We determine the biaxial strain in the (0001) plane at which the mean nearest-neighbour distance of GaIn2As3 (P3m1) reaches 2.565 Å within 0.002 Å, using PBEsol calculations in the unnamed plane-wave code. Calculations are available only at the following settings: 0, +1.5, +3 and +4.5 %.

The search starts at 0 %, giving 2.542 Å.

The current value is too low. Since stretching a crystal usually moves its atoms apart, the next run uses +3 % and gives 2.569 Å.

The target lies between the results at 0 % and +3 %. The intermediate setting +1.5 % gives 2.557 Å.

The search terminates with no qualifying setting. Between the neighbouring settings +1.5 % and +3 % the result crosses the target of 2.565 Å, but both values miss it by more than the tolerance. +3 % comes closest with 2.569 Å, and linear interpolation locates the target at roughly +2.5 %.

The table below lists every run in the sequence in which it was carried out.

| strain (%) | mean nearest-neighbour distance (Å) |
|---|---|
| 0 | 2.542 |
| 3 | 2.569 |
| 1.5 | 2.557 |